# Finding the biaxial strain in the (0001) plane that gives In4SeSO4 (P-6m2) a target density

The aim was a density of 7.040 g/cm³ for In4SeSO4 (P-6m2), to within 0.007 g/cm³, by adjusting the biaxial strain in the (0001) plane. The calculations used PBEsol in Quantum ESPRESSO. No settings other than -1, -0.5, 0, +0.5 and +1 % can be used for the runs.

At -0.5 %, the calculation gives 7.000 g/cm³. Because stretching a crystal usually lowers its density, and the current value is too low, the appropriate next step is -1 %. The run there gives 7.036 g/cm³. With the result inside the tolerance, the search stops at this point.